Goal: find the share of In replaced by Ga at which the lattice parameter a of VInGeC (single layer) reaches 2.9037 Å, within 0.0040 Å. We run r2SCAN calculations in VASP. The only settings we can calculate are 0, 33.3, 66.7 and 100 %.

At 33.3 % the calculation returns 2.9309 Å. Above target, direction unknown. Second run at 0 %: 2.9625 Å. We fit a straight line to the last two runs, which hits the target near 62 %. The run at 66.7 %, closest to that, gives 2.9049 Å. This is within the tolerance, so the search stops here.